# Ga2GeTe4 (R-3m): locating the pressure that yields a chosen volume per atom

The question is at which pressure the volume per atom of Ga2GeTe4 (R-3m) reaches 24.492 Å³, within 0.100 Å³. Calculations with rev-vdW-DF2 in VASP are used to answer it. Only the settings 0, 1.5, 3 and 4.5 GPa were available for the calculations.

At 0 GPa, the result was 27.021 Å³.

Given that pressure lowers the volume per atom, a value that is too high indicates on which side the next setting should lie. Accordingly, 1.5 GPa was chosen and gave 25.967 Å³.

According to a linear estimate based on the last two runs, the target lies at about 3.6 GPa. The nearest possible setting is 3 GPa, and it gave 25.187 Å³.

A straight line through the last two runs reaches the target at about 4.3 GPa. The nearest available setting, 4.5 GPa, gave 24.551 Å³.

This result falls within the accepted tolerance around the target of 24.492 Å³. No further setting was tested.